At which biaxial strain in the (001) plane does the band gap of Si2GeN4 (Pm) come to 3.52 eV, within 0.02 eV? We answer this with calculations using PBE in GPAW 26.7.0. The setup permits runs at -2, -1, 0, +1 and +2 %. No intermediate or further settings enter the calculation.

We begin with a run at 0 %. It gives 3.39 eV. The result falls short of the target. We test −1 % to learn which way the value moves and get 3.52 eV. This lies within the tolerance, and the search ends after two runs.